The question is at which share of As replaced by Te the maximum gap near the Fermi level of Al6SbAs4P (C222) reaches 1.08 eV, within 0.02 eV. I answered it with PBEsol calculations in VASP. Any run would have to use one of 0, 6.25, 12.5 and 25 %.

Starting at 25 %, I got 0.75 eV. Since the first run already used a setting at the end of the range, there was nowhere to go but back. Its value had been too low. I moved to 6.25 %. That run gives 1.04 eV. That step went the right way but not far enough. So I went further, to 0 %. It gives 1.08 eV. That result meets the target within the tolerance. No further runs are needed.